The target is a volume per atom of 30.8 Å³, within 0.7 Å³. The candidates are 14 crystals of space group R3m. Each is calculated in turn with PBEsol in VASP 6.6.1.

The mean atomic mass is known for all candidates. The table gives it.

| candidate | mean atomic mass (u) |
|---|---|
| SbTe3 | 126.1 |
| MgAlGa3CdS8 | 45.0 |
| MgCd3Se2S2 | 72.9 |
| Al4B3As6N | 43.1 |
| ZrHf2AsC | 107.0 |
| InBSb2 | 92.3 |
| Li3VTe3S | 60.8 |
| Nb3CN | 60.9 |
| Mo2Si5C7 | 29.7 |
| Ge5Sn4Pb | 104.5 |
| BiSbTe2S | 123.6 |
| Cd4HgS5 | 81.1 |
| Zn4PbTe2Se3 | 96.1 |
| Ga7P3N4 | 45.5 |

The choice rests on earlier results for crystals of space group R3m. There, a higher mean atomic mass mostly comes with a larger volume per atom.

The first calculation is for Al4B3As6N. It yields 17.0 Å³. The result lies below the target. So we move to a higher mean atomic mass. ZrHf2AsC, with 107.0 u, gives 17.3 Å³. Too low. The next candidate needs a higher mean atomic mass. We take SbTe3, at 126.1 u. The result is 30.2 Å³. This crystal is the one we were looking for. The search ends.